Which of 11 crystals that contain oxygen has a band gap of 1.5 eV, within 0.2 eV? The band gap is calculated with LDA in GPAW, one candidate at a time. For every candidate, the mean atomic mass is already known:

| candidate | structure | mean atomic mass (u) |
|---|---|---|
| MoO3 | Pna2_1 | 36 |
| SrPbO3 | cubic perovskite | 69 |
| Ba2InSbO6 | P4/mmm | 61 |
| CsZnBAsPO8 | P1 | 34 |
| YNbO4 | P-4m2 | 41 |
| Ga2O3 | C2/m | 37 |
| HfSiO4 | F-43m | 45 |
| HfSiGeSnO8 | P-1 | 44 |
| Ag2BiSbO6 | R3 | 64 |
| RhIr3O8 | Cmmm | 67 |
| Si2GeSnO8 | Immm | 31 |

Earlier results for crystals that contain oxygen show a pattern. Those with a higher mean atomic mass mostly have a smaller band gap. That helps steer the search.

The first calculation is for Si2GeSnO8. It yields 2.7 eV. That is too high, so the next candidate should have a higher mean atomic mass. The choice is YNbO4, whose mean atomic mass is 41 u. It gives 1.7 eV. This crystal is the one the search was looking for.